The question here is which of 12 crystals of space group Cm that contain phosphorus has a formation energy of -0.5121 eV/atom, within 0.0100 eV/atom, where the formation energy is calculated with PBE in Quantum ESPRESSO 7.5 one candidate at a time. Each candidate's mean atomic mass is known in advance, as shown in the following table.

```json
[
  {"candidate": "Ga4In4As3P5", "mean atomic mass (u)": 70},
  {"candidate": "AlGa5P6", "mean atomic mass (u)": 47},
  {"candidate": "Ga4InAs4P", "mean atomic mass (u)": 72},
  {"candidate": "Al5GaAs4P2", "mean atomic mass (u)": 47},
  {"candidate": "Al2Ga4Sb2AsP3", "mean atomic mass (u)": 62},
  {"candidate": "AlGa3Au2P6", "mean atomic mass (u)": 68},
  {"candidate": "Al6PN5", "mean atomic mass (u)": 22},
  {"candidate": "Al2GaAs2P", "mean atomic mass (u)": 51},
  {"candidate": "Al2GaAsP2", "mean atomic mass (u)": 43},
  {"candidate": "GaIn4Sb4P", "mean atomic mass (u)": 105},
  {"candidate": "Y2In3BP6", "mean atomic mass (u)": 60},
  {"candidate": "Al4Ga2InAs6P", "mean atomic mass (u)": 60}
]
```

Since earlier results for crystals of space group Cm that contain phosphorus show that those with a higher mean atomic mass mostly have a higher formation energy, we let the mean atomic mass guide which candidate comes next.

A first calculation for Al6PN5 gives a formation energy of -1.0768 eV/atom. Below target. The next choice is Ga4In4As3P5, with a higher mean atomic mass of 70 u. Its result is -0.2898 eV/atom. That is too high, so a crystal with a lower mean atomic mass is next: Al2GaAs2P, whose mean atomic mass is 51 u. It gives -0.4783 eV/atom. Because the result is too high, we choose AlGa5P6 next, whose mean atomic mass of 47 u is lower. Its value is -0.4635 eV/atom. The value for AlGa5P6 moved against the expected direction, so the mean atomic mass is not all that counts here. We proceed with the remaining candidates. Because the result is too high, we choose Al2GaAsP2 next, whose mean atomic mass of 43 u is lower. Its value is -0.5106 eV/atom. With this result the search is complete, as this crystal is the one we set out to find.